Finding the strain along [001] under uniaxial stress that gives Ba2ZrTiO6 (P4/mmm) a chosen minimum direct gap

Calculations with PBE, run in VASP 6.6.1, can tell us at which strain along [001] under uniaxial stress the minimum direct gap of Ba2ZrTiO6 (P4/mmm) comes to 2.322 eV, within a tolerance of 0.004 eV. It helps to keep in mind that the calculations cover just -1.6, -0.8, 0, +0.8 and +1.6 %, and nothing beyond these settings.

At 0 %, the starting point, the result is 2.295 eV. That is too low, and a single run does not show which way to move, so a second run is made at +1.6 %. It gives 2.234 eV. The last two points, joined by a straight line, suggest about -0.71 %. So the next run is at -0.8 %, the nearest setting, with a result of 2.324 eV. This result is within the tolerance, which brings the search to an end.